# Crystals that contain carbon screened for a given bulk modulus

We searched 14 crystals that contain carbon for one with a bulk modulus of 53.80 GPa, within 8.00 GPa, calculating the bulk modulus of each candidate in turn with PET-OMat-S in UPET 0.3.1. Before the search began, we collected the formation energy of each candidate from earlier calculations, as shown in the table.

\begin{tabular}{lr}
\hline
candidate & formation energy (eV/atom) \\
\hline
NbVC (P2/m) & -0.4670 \\
Hf2VC3 (P2\_1/m) & -0.7489 \\
AlWC2 (P-6m2) & 0.2373 \\
Ta3VC4 (C2/m) & -0.5753 \\
Si4Ge5Pb2C (P3m1) & 0.3881 \\
Si4GeC5 (I-4) & -0.1394 \\
Si8Ge5C3 (Cm) & 0.2943 \\
Ta2Nb2CN2 (Pmm2) & -0.8440 \\
NbVC2 (Imma) & -0.4345 \\
Nb5CN4 (R-3m) & -0.8492 \\
TiCrCN (R3m) & -0.7471 \\
HfNbW2C3 (R3m) & -0.3629 \\
V3WSi2C2 (P3m1) & -0.4334 \\
Nb2RuC (P6\_3/mmc) & -0.3156 \\
\hline
\end{tabular}

We used a trend seen in earlier results for crystals that contain carbon: a higher formation energy mostly went with a lower bulk modulus. The calculation for the first candidate, Si4GeC5, gave 197.30 GPa. Because the last result was too high, Si8Ge5C3, with a higher formation energy of 0.2943 eV/atom, was calculated next and gave 90.33 GPa. Since the value was too high, the next candidate had a higher formation energy. This was Si4Ge5Pb2C, with a formation energy of 0.3881 eV/atom, and it gave 52.68 GPa. That result matched 53.80 GPa within the tolerance, so the search stopped after three runs.